We ask at which biaxial strain in the (0001) plane the mean nearest-neighbour distance of HfTiSi2C4 (P3m1) reaches 1.9525 Å, within 0.0020 Å, and answer with PBE calculations in GPAW. Runs are available at -3, -1.5, 0, +1.5 and +3 % and at no other setting.

The search begins at 0 %, which gives 1.9625 Å.

With the value too high, the study turns to the side that the physics favours, because stretching a crystal usually moves its atoms apart. It runs -3 % and obtains 1.9440 Å.

The last two runs define a straight line that hits the target at about -1.6 %. We calculate at the nearest available setting, -1.5 %, which gives 1.9533 Å.

That meets the target of 1.9525 Å within the tolerance, and the search stops after three runs.

All runs described so far appear below, listed in the order of execution.

\begin{tabular}{lr}
\hline
strain (\%) & mean nearest-neighbour distance (Å) \\
\hline
0 & 1.9625 \\
-3 & 1.9440 \\
-1.5 & 1.9533 \\
\hline
\end{tabular}